The target is a strain normal to the plane of 0.987 % for Ge2Bi2Te5 (Cm), with a tolerance of 0.100 %. The biaxial strain in the (100) plane is varied, and each setting is calculated with PBE in VASP 6.6.1. Only the values -2, -1, +1 and +2 % can be sampled in the calculations.

The starting point is -1 %. It gives 0.435 %. The value so far is too low. We know that a crystal that is stretched in a plane usually gets thinner across it. The next run therefore used -2 %. It gave 1.050 %. The result is within the tolerance, so the search stops. In total we made two runs.